### The formation energy of SrIn2S4 (Cccm) as a function of share of In replaced by Al

The question here concerns SrIn2S4 (Cccm): for what share of In replaced by Al is its formation energy equal to −1.129 eV/atom, within 0.020 eV/atom? I address it with PBE, as implemented in VASP. The available data are limited to the settings 0, 25, 50, 75 and 100 %.

The first run, at 50 %, gives −1.245 eV/atom. The value is below the target, and a single run does not show which way to go. A second calculation at 75 % gives −1.349 eV/atom. The straight line through the previous two results meets the target near 22 %. I chose 25 % as the closest setting and obtained −1.137 eV/atom. The result falls within the tolerance, and three runs were enough to reach it.